For VW3Se2S6 (P3m1), the pressure is varied until the volume per atom equals 18.7 Å³ within 0.1 Å³. Each run is an r2SCAN+D3(BJ)-ATM calculation in the unnamed code. Runs are available only at the following settings: 0, 1, 2 and 4 GPa.

Run 1 at 4 GPa: 17.4 Å³. The current value is too low. Since pressure lowers the volume per atom, the next run uses 1 GPa. It gives 18.3 Å³. The last two runs, joined by a straight line, give an estimate of about −0.3 GPa. The next run is at 0 GPa, the nearest setting available, and gives 18.7 Å³. The result meets the target of 18.7 Å³ within tolerance. The search ends after three runs.